The question was which of 12 crystals of space group F-43m has a band gap of 2.1 eV, within 0.1 eV. The band gap was calculated with WC in GPAW, for one candidate at a time.

The table below gives the mean nearest-neighbour distance for each candidate, as obtained in earlier calculations.

| candidate | mean nearest-neighbour distance (Å) |
|---|---|
| HfSi5N8 | 1.8639 |
| HfAlIrRu | 2.7013 |
| TiSiO4 | 1.6608 |
| HfInIrRu | 2.7757 |
| TiCu4Ru | 2.4988 |
| Sc4ZnCdO8 | 2.0729 |
| HfTlIrRu | 2.7983 |
| SiSn6O8 | 1.9459 |
| BaSrHfTiO6 | 2.1552 |
| InNiCu2 | 2.5842 |
| ZnAl4CdO8 | 1.9433 |
| NiCu2Sn | 2.5908 |

Among crystals of space group F-43m, earlier results indicate that the band gap is mostly smaller where the mean nearest-neighbour distance is larger. This served as a guide in the search.

The first candidate taken was NiCu2Sn, and its band gap came out as 0.0 eV.

Too low a result was obtained, and the next candidate, Sc4ZnCdO8, was picked for its smaller mean nearest-neighbour distance of 2.0729 Å. Its result is 3.0 eV.

A straight line through the last two results puts the target at a mean nearest-neighbour distance of about 2.2283 Å. Of the candidates left, BaSrHfTiO6 comes nearest (2.1552 Å), and it gave 2.5 eV.

Too high a result was obtained, and the next candidate, TiCu4Ru, was picked for its larger mean nearest-neighbour distance of 2.4988 Å. Its result is 0.0 eV.

The search has been stopped without a match. From the results so far and the rule that guided the search, the wanted crystal should have a mean nearest-neighbour distance between 2.1552 Å and 2.4988 Å, but none of the untried candidates falls in that range. The closest result was that of BaSrHfTiO6, with 2.5 eV.